The target is a minimum optical phonon frequency of 94.58 cm⁻¹, within 2.00 cm⁻¹, among 9 crystals that contain indium. We evaluate the candidates singly with PET-OMAD-S in UPET 0.3.1.

Earlier calculations give the volume per atom of each candidate, as the table lists.

```
candidate           volume per atom (Å³)
Zn2GaIn3O8 (R-3m)                  12.14
InNi (P6/mmm)                      16.81
Sc2AlInN4 (R-3m)                   10.79
Lu2Al3In3 (Pmm2)                   20.72
In4Sb3As (P-4m2)                   32.94
In3SbAs2 (P3m1)                    30.31
SrIn2H2 (P-3m1)                    18.68
GaIn2SbAs4 (I-4)                   28.22
Ga3InTl2P6 (P-4m2)                 23.15
```

The choice follows a trend in earlier results for crystals that contain indium: a larger volume per atom usually comes with a lower minimum optical phonon frequency.

The first candidate is In4Sb3As, and its minimum optical phonon frequency comes out as 38.02 cm⁻¹.

The value falls short, so we move to InNi, with a smaller volume per atom of 16.81 Å³. It returns 39.81 cm⁻¹.

Too low. The next candidate, Sc2AlInN4, has a smaller volume per atom (10.79 Å³) and yields 117.53 cm⁻¹.

A linear estimate from the last two results suggests a volume per atom of about 12.57 Å³. Among those left, Zn2GaIn3O8 is closest with 12.14 Å³. Its result is 77.20 cm⁻¹.

The search rule, applied to the results so far, puts the volume per atom of the wanted crystal between 10.79 Å³ and 12.14 Å³. No remaining candidate has a volume per atom in that window, so the screening stops here. The nearest value comes from Zn2GaIn3O8, with 77.20 cm⁻¹.